Screening of films with (010) faces for ionisation energy

Among 10 films with (010) faces, a crystal with an ionisation energy of 6.154 eV within 0.100 eV is sought. The ionisation energy is obtained for one candidate after another from LDA calculations in GPAW 26.7.0.

For each candidate, the band gap is already known from previous calculations and is listed below.

```
candidate        crystal structure    film  band gap (eV)
Al3Sb2As(010)                 Imm2  12.7 Å           0.61
Si2N2O(010)                 Cmc2_1   5.5 Å           2.62
AlIn3As4(010)                   Cm  10.5 Å           0.75
BaSnS2(010)                 P2_1/c   5.9 Å           1.96
K2PtS2(010)                   Immm  10.3 Å           0.15
MgZn2S3(010)                    Cc  17.2 Å           2.54
SnSiO4(010)                   Cmmm  12.7 Å           1.71
YTaO4(010)                    P2/c  16.1 Å           4.15
ScInN2(010)                   Pmmn   6.8 Å           1.40
Sc2GeTe3Se(010)               Imm2   5.7 Å           0.34
```

Earlier results for films with (010) faces show that those with a larger band gap mostly have a higher ionisation energy. This guides the choice of the next candidate.

The search begins with YTaO4(010). Its ionisation energy is calculated as 7.904 eV.

Since the result exceeds the target, the next candidate should have a smaller band gap. This is MgZn2S3(010) (2.54 eV), which gives 6.215 eV.

This crystal meets the target of 6.154 eV within the tolerance and is the one sought.